Target for Hf3Si3N8 (R3): a lattice parameter a of 9.1549 Å, within 0.0020 Å. I vary the share of Hf replaced by Zr and calculate each setting with PBEsol in Quantum ESPRESSO 7.5. I can only run the calculations at 0, 33.3, 66.7 and 100 %.

The first setting I try is 33.3 %. Result: 9.1639 Å.

That is too high, and one run does not tell me which way to move, so I try 0 % next. It gives 9.1544 Å. That is within the tolerance, so I stop here after two runs.